This part searches for a value of the biaxial strain in the (100) plane that brings the in-plane stress of TiVSi4 (F222) to 3.84 GPa. Results within 0.80 GPa count as a match. The method is PET-OMAD-S, and the program is UPET 0.3.1. We were limited to runs at -2, -1, +1 and +2 %.

I started at -2 %. This gives -8.57 GPa. So far the result is too low. Since more stretching needs more tensile stress, the next setting should be -1 %. The run with -1 % gives -4.10 GPa. The last two runs define a straight line. This line reaches the target at roughly +0.8 %. The run at the nearest setting, +1 %, gives 3.50 GPa. The result matches 3.84 GPa within the tolerance. So the search stops after three runs.